Which of 10 crystals of 5 elements has a volume per atom of 34.5 Å³, within 1.0 Å³? We calculate the volume per atom with rev-vdW-DF2 in CP2K 2026.2, one candidate after another. The table below lists the known mean atomic mass of every candidate.

```
candidate               mean atomic mass (u)
CsRbPdIBr5 (Imm2)                      94.58
Ta2Nb3WC3N3 (P31m)                     75.21
CsRbScTlCl6 (F-43m)                    68.04
HfTiSn2Se3S5 (Pm)                      71.75
Al3GaInB3N8 (Pm)                       25.62
CsRbPdBr5Cl (Imm2)                     84.42
CsRbTlBiCl6 (F-43m)                    84.44
ZnCdAsPS6 (P1)                         47.60
CsNaPdI2Br4 (I-4m2)                    92.86
Cs2SnPbBr2Cl4 (I4/mmm)                 89.33
```

Among crystals of 5 elements, a higher mean atomic mass mostly goes with a larger volume per atom, according to earlier results. The search uses this to pick the next candidate.

We calculate CsRbScTlCl6 first and obtain 33.2 Å³. The value falls short of the target, so we move to HfTiSn2Se3S5, whose mean atomic mass of 71.75 u is higher. It gives 23.4 Å³. The result for HfTiSn2Se3S5 goes against the rule of thumb and away from the target, showing that the mean atomic mass does not settle the question alone. We continue with CsRbPdIBr5, whose mean atomic mass is higher at 94.58 u, because the last result is too low. This yields 34.0 Å³. This crystal is the one the search looks for, so it ends here.